**Matching a required band gap within films that contain zinc**

This entry records a search among 8 films that contain zinc for one with a band gap of 2.9 eV, within 0.1 eV. Candidates are calculated one after another with PBEsol, using VASP. Earlier calculations give the following mean nearest-neighbour distance for the candidates:

```
candidate        crystal structure                     film  mean nearest-neighbour distance (Å)
Zn2PI(11-20)                  P3m1                    4.0 Å                                2.340
ZnCdO2(010)                 Pmc2_1                   18.0 Å                                2.011
NaZnP(100)                  P4/nmm                   12.0 Å                                2.585
Sc2Zn3Cd3(0001)                  –  10 Å, Zn at the surface                                2.810
ZnBe3O4(110)                  Amm2                    3.9 Å                                1.575
Zn2TeSe(100)                Pmn2_1                    8.3 Å                                2.446
NaLaZn2Ag2(010)                 Cm                    4.7 Å                                2.749
CdZnS2(11-20)                  R3m                    9.8 Å                                2.360
```

Candidates are picked using a trend seen in earlier results for films that contain zinc, where a larger mean nearest-neighbour distance mostly goes with a smaller band gap.

The search starts with ZnBe3O4(110), which gives 3.5 eV.

Too high, so Zn2PI(11-20) is chosen next for its larger mean nearest-neighbour distance of 2.340 Å. Its result is 2.8 eV.

This is the crystal that matches 2.9 eV, so the search finishes here.